**The Debye temperature of crystals of space group R3m that contain silicon: a screening**

Among 13 crystals of space group R3m that contain silicon, we look for one that reaches a Debye temperature of 275.62 K, within 20.00 K, calculating each candidate with PET-MAD-S 1.6 in UPET 0.3.1. The following table collects the volume per atom of the candidates, as earlier calculations give it.

```
candidate  volume per atom (Å³)
Si6SnPb                  23.972
Si2GeSn2                 26.456
NbVSiC                   12.758
MoSiC2                   11.510
SrCuAgSi                 21.433
HfTaSiC                  14.562
Si3Ge4Pb                 23.757
Si9Ge5                   21.030
HfTiSiN                  13.789
Si9GeSn6                 25.532
ZnSiN2                   10.438
TaSiC2                   12.217
HfWSiC                   14.028
```

Earlier results for crystals of space group R3m that contain silicon guide the search. In these crystals, the Debye temperature is mostly lower when the volume per atom is larger.

1. The search starts with HfWSiC, whose Debye temperature comes out as 379.60 K.
2. The result lies above the target. We therefore turn to Si9Ge5, whose volume per atom of 21.030 Å³ is larger, and obtain 455.13 K.
3. Here the rule of thumb fails: Si9Ge5 moves away from the target, which shows that the volume per atom is only part of the picture. Since the value is too high, we choose Si2GeSn2, with a larger volume per atom of 26.456 Å³. The calculation gives 283.91 K.

The crystal thus fulfils the condition, and the search ends after three runs.